Question: which of 13 crystals of three elements has a minimum direct gap of 1.07 eV, within 0.20 eV? We calculate the minimum direct gap one candidate at a time, using MS2 in GPAW 26.7.0. The geometries come from an earlier relaxation with PBEsol.

The mean atomic mass is already known for every candidate. It is listed below.

| candidate | structure | mean atomic mass (u) |
|---|---|---|
| HfSiO4 | F-43m | 45 |
| GaAlP2 | R3m | 40 |
| AlInO3 | R3c | 38 |
| TiNiSn | half-Heusler | 75 |
| LuScO3 | P3m1 | 54 |
| ScAlN2 | P4/mmm | 25 |
| Li2BrCl | P3m1 | 32 |
| KAlF4 | Cmmm | 24 |
| Al2CO | P-6m2 | 20 |
| MoTeO6 | P4mm | 40 |
| AlGa2As3 | Cm | 65 |
| Ga3InSb4 | P-4m2 | 101 |
| Ag3IBr2 | P-6m2 | 102 |

We pick candidates using earlier results for crystals of three elements. In that group, a higher mean atomic mass mostly means a smaller minimum direct gap.

1. The first candidate is Li2BrCl. Its minimum direct gap comes out as 5.91 eV.
2. Too high. We move to a higher mean atomic mass and try Ga3InSb4 (101 u). The result is 0.17 eV.
3. The value falls short. AlGa2As3 has a lower mean atomic mass, namely 65 u. We calculate it and get 1.24 eV.

This crystal matches the target within the tolerance. The search is done.